This study identifies, by calculation, the pressure required for the c-axis thermal expansion coefficient at 300 K of ScB2 (P6/mmm) to equal 7.56 ×10⁻⁶/K within 0.10 ×10⁻⁶/K. All runs use PBEsol as implemented in VASP. No settings other than 0, 5, 10, 15 and 20 GPa were included in the calculations.

An initial run at 0 GPa yields 8.32 ×10⁻⁶/K. With the extreme setting yielding an excessive value in the first run, the remaining candidates all lie on a single side. The subsequent calculation at 5 GPa returns 7.53 ×10⁻⁶/K. As this matches 7.56 ×10⁻⁶/K within the tolerance, the procedure is complete after two runs.